**Target maximum atomic spin moment among crystals that contain titanium**

Which of 10 crystals that contain titanium has a maximum atomic spin moment of 0.52 μB, to within 0.08 μB? Calculations with optB88-vdW in SIESTA 5.4.2, one candidate at a time, answer this. For the structures, we used geometries relaxed with PBE.

Earlier calculations provide the density of states near the Fermi level for every candidate, shown here.

| candidate | DOS within 0.2 eV of the Fermi level (states/eV per atom) |
|---|---|
| Ti4Cr2CN (P-3m1) | 0.631 |
| TiCo2Ag (P-6m2) | 0.859 |
| LaTiAl2O6 (P4/mmm) | 0.194 |
| TiVO4 (Cmmm) | 0.489 |
| La2TiFeO6 (P4/mmm) | 0.324 |
| KTi2FeO6 (P4/mmm) | 0.184 |
| Sr2TiRuO6 (I4/m) | 0.331 |
| TiVO4 (I-4m2) | 0.542 |
| HfTiVN3 (Imm2) | 0.516 |
| Ti3FeSi4 (R3) | 0.663 |

Among crystals that contain titanium, a higher density of states near the Fermi level has mostly gone with a smaller maximum atomic spin moment in earlier results. We use this to choose the next candidate. A first calculation, for La2TiFeO6, yields a maximum atomic spin moment of 2.89 μB. This is above the target, so we move to a crystal with a higher density of states near the Fermi level, namely TiCo2Ag (0.859 states/eV per atom), which gives 0.54 μB. That makes this the crystal we were after, and the search is complete.